Choosing the biaxial strain in the (001) plane at which RuSb2 (Pnnm) attains a required density

At which biaxial strain in the (001) plane does the density of RuSb2 (Pnnm) reach 9.199 g/cm³, to within 0.030 g/cm³? Calculations with PBEsol in VASP are used to find out. Only the settings -2, -1, 0, +1 and +2 % are available for calculation.

At 0 %, the starting point, the result is 9.084 g/cm³. As things stand the result is too low. We know that stretching a crystal usually lowers its density, and this points towards −2 %. That setting gives 9.343 g/cm³. The last two points, joined by a straight line, reach the target at about −0.9 %. The closest available setting, −1 %, gives 9.215 g/cm³. The value lies inside the tolerance, so the search finishes with three runs.